**Films that contain nitrogen: locating a crystal with a prescribed electron affinity**

Among 12 films that contain nitrogen, the aim was to find one with an electron affinity of 4.34 eV within 0.09 eV. The electron affinity was calculated for one candidate at a time with HSE06 in the unnamed plane-wave code. These calculations were performed on structures previously relaxed with r2SCAN. Values of the band gap from earlier calculations are given for all candidates in the table that follows.

| candidate | crystal structure | film | band gap (eV) |
|---|---|---|---|
| YSc4N5(100) | C2/m | 18.8 Å | 1.15 |
| GaIn5N6(10-10) | P31m | 10.4 Å | 1.27 |
| Sc2InN3(010) | Immm | 9.2 Å | 2.38 |
| MgGa2SiN4(100) | I-42m | 6.8 Å | 0.71 |
| ScInN2(11-20) | R-3m | 8.2 Å | 0.91 |
| Sc2GaN3(100) | Cmc2_1 | 10.7 Å | 1.89 |
| AlN(110) | zinc blende | 18.6 Å | 4.05 |
| MgZn2N2(11-20) | P-3m1 | 5.0 Å | 0.74 |
| MgMoN2(11-20) | P6_3/mmc | 7.2 Å | 0.77 |
| GaAlN2(11-20) | R3m | 7.8 Å | 3.14 |
| CdCN2(10-10) | R-3m | 6.1 Å | 1.61 |
| Al3GaP2N2(11-20) | P3m1 | 5.2 Å | 2.21 |

Among films that contain nitrogen, earlier results showed that the electron affinity was mostly smaller where the band gap was larger, and candidates were chosen accordingly.

The initial candidate, AlN(110), gave an electron affinity of 2.33 eV.

The result was too low, so a crystal with a smaller band gap was chosen next: Al3GaP2N2(11-20), with a band gap of 2.21 eV. It gave 3.70 eV.

From the last two results, a straight line indicated a band gap of about 1.35 eV. Of the crystals not yet calculated, GaIn5N6(10-10) (1.27 eV) was closest and gave 4.42 eV.

This crystal met the requirement, and the search ended after three runs.